### Screening silicon vacancies by defect formation energy

The task is to find which of 14 silicon vacancies has a defect formation energy of 12.060 eV, within 0.400 eV. The defect formation energy is calculated for one candidate at a time with MACE-MPA-0 in MACE 0.3.16.

Earlier calculations have already provided the outward shift of the neighbours of these candidates. They are listed here.

| candidate | crystal structure | defect | mean outward shift of neighbours (Å) |
|---|---|---|---|
| Ti2Si3C5 | P3m1 | Si vacancy (site 1 of 3), cell of 29 atoms | 0.4 |
| Si3SnO8 | Cmmm | Si vacancy (site 2 of 2), cell of 23 atoms | 0.1 |
| Si4Ge3 | R3m | Si vacancy (site 6 of 8), cell of 41 atoms | -0.5 |
| HfSi3O8 | C2/m | Si vacancy (site 2 of 2), cell of 23 atoms | 0.1 |
| Si14GeSn | P-42m | Si vacancy (site 5 of 5), cell of 31 atoms | -0.3 |
| Ti3Co3Si2Ge | P-62m | Si vacancy, cell of 26 atoms | -0.1 |
| Si11Ge | Cm | Si vacancy (site 3 of 11), cell of 35 atoms | -0.2 |
| TaNiSi | half-Heusler | Si vacancy, cell of 23 atoms | 0.0 |
| Si8GeSn3 | Cm | Si vacancy (site 1 of 8), cell of 35 atoms | -0.3 |
| Si3Sn2 | R3m | Si vacancy (site 1 of 6), cell of 29 atoms | -0.5 |
| Si13Ge | R3m | Si vacancy (site 2 of 13), cell of 41 atoms | -0.3 |
| MoSi2 | I4/mmm | Si vacancy, cell of 26 atoms | 0.0 |
| HfSiO4 | Cmmm | Si vacancy, cell of 23 atoms | 0.3 |
| Be2Si2As3P | Pm | Si vacancy (next to 3 As and 1 P), cell of 31 atoms | -0.1 |

Among silicon vacancies, a larger outward shift of the neighbours has mostly gone with a higher defect formation energy in earlier results, and the search uses this to choose the next candidate.

The first candidate is the Si vacancy in Si14GeSn, and its defect formation energy comes out as 2.192 eV.

The result is below the target. We move to a crystal with a larger outward shift of the neighbours, the Si vacancy in HfSiO4 at 0.3 Å, and obtain 11.922 eV.

Its result is within the tolerance, so the search stops here with this crystal as the answer.